Problem: at which biaxial strain in the (010) plane does the minimum direct gap of SrBiIO2 (Cmcm) reach 3.18 eV, within 0.01 eV? I answer this with PBEsol calculations in VASP 6.6.1. I can only carry out calculations at -1, -0.5, 0, +0.5 and +1 % and at no other setting.

I start at +1 %, which gives 3.15 eV.

I began with the setting at the end of the range. The value there is too low, so the remaining candidates all lie on one side, and I continue with 0 %, which gives 3.21 eV.

A straight line through the last two runs reaches the target at about +0.50 %. The nearest available setting is +0.5 %, which gives 3.18 eV.

With this I have met the target of 3.18 eV after three runs.